**Screening films with (110) faces that contain molybdenum by surface energy**

We want to find, among 13 films with (110) faces that contain molybdenum, one with a surface energy of 2.302 J/m² give or take 0.100 J/m². Each candidate is calculated in turn using UPET 0.3.1 with PET-OMat-S. For reference, the candidates and their mean nearest-neighbour distances from earlier calculations are:

| candidate | crystal structure | film | mean nearest-neighbour distance (Å) |
|---|---|---|---|
| WMoSi4(110) | P4/mmm | 6.8 Å | 2.5629 |
| Ba2ZnMoO6(110) | Fm-3m | 5.8 Å | 2.0707 |
| CoMo2S4(110) | C2/m | 9.2 Å | 2.2969 |
| IrMo(110) | Pmma | 4.7 Å | 2.5766 |
| W5Mo2(110) | C2/m | 4.3 Å | 2.5017 |
| Ti3Co2Mo(110) | Fmm2 | 4.3 Å | 2.3427 |
| WMoSi3Ge(110) | P4mm | 6.8 Å | 2.5698 |
| W6Mo(110) | C2/m | 4.3 Å | 2.5150 |
| CoMoSi(110) | half-Heusler | 5.9 Å | 2.3355 |
| MoB4(110) | Immm | 7.6 Å | 1.8244 |
| TiNb2Mo3(110) | P4/mmm | 9.0 Å | 2.6867 |
| CrMo2(110) | I4/mmm | 8.7 Å | 2.5196 |
| AlRu2Mo(110) | Heusler | 6.4 Å | 2.5852 |

Among films with (110) faces that contain molybdenum, a larger mean nearest-neighbour distance has mostly gone with a higher surface energy in earlier results, and the search uses this to choose candidates. To begin, we calculate MoB4(110) and obtain 1.860 J/m². Too low, so we pick a candidate with a larger mean nearest-neighbour distance. Ba2ZnMoO6(110) has 2.0707 Å and gives 0.638 J/m². With Ba2ZnMoO6(110), the result moved away from the target. The mean nearest-neighbour distance is a useful guide here, but not a complete one. We need to go up, so we try WMoSi3Ge(110), whose mean nearest-neighbour distance of 2.5698 Å is larger. The calculation gives 1.849 J/m². Below target. Going to a larger mean nearest-neighbour distance, we calculate TiNb2Mo3(110) (2.6867 Å) and get 2.309 J/m². That matches 2.302 J/m² within the tolerance, so this crystal is the one, found after four runs.